The question is at which biaxial strain in the (001) plane the mean nearest-neighbour distance of Al2Ga2InAs5 (I-4m2) reaches 2.495 Å, within 0.001 Å. I answer it with PBEsol calculations in Quantum ESPRESSO. Keep in mind that the setup allows 0, +1, +2 and +3 % and nothing else.

My first run is at 0 %. It gives 2.477 Å. The value so far is too low. Since stretching a crystal usually moves its atoms apart, I move to +2 %, which gives 2.495 Å. This meets the target 2.495 Å within the tolerance, so no further runs are needed.